Which of 14 crystals that contain sulfur has a minimum direct gap of 1.03 eV, within 0.07 eV? We calculate the minimum direct gap one candidate at a time with PBE+D3 in SIESTA. For all candidates, the mean atomic mass is available beforehand:

| candidate | mean atomic mass (u) |
|---|---|
| NaBiS2 (R-3m) | 74.02 |
| Cd5SnSe4S2 (P3m1) | 88.40 |
| Ga2In2Se3S (Cm) | 79.76 |
| ZnS (P6_222) | 48.72 |
| Mg6TeSeS4 (R3) | 40.05 |
| Sb2S3 (R-3m) | 67.94 |
| In2SeS (P-6m2) | 85.17 |
| Bi2S3 (R-3m) | 102.83 |
| Cd4SeS3 (Cm) | 78.10 |
| CdS (wurtzite) | 72.23 |
| Ga2SeS (P6_3mc) | 62.62 |
| BaSnS2 (P2_1/c) | 80.04 |
| Mg5ZnS6 (P4/mmm) | 31.61 |
| RbK5S6 (Amm2) | 39.44 |

Earlier results for crystals that contain sulfur show that a higher mean atomic mass mostly goes with a smaller minimum direct gap, which guides the choice of candidates.

Starting with Mg5ZnS6, we obtain a minimum direct gap of 1.91 eV. The result exceeds the target. We turn to Ga2SeS, whose mean atomic mass is higher at 62.62 u, and obtain 1.01 eV. No further candidates need to be examined, since this crystal meets the tolerance.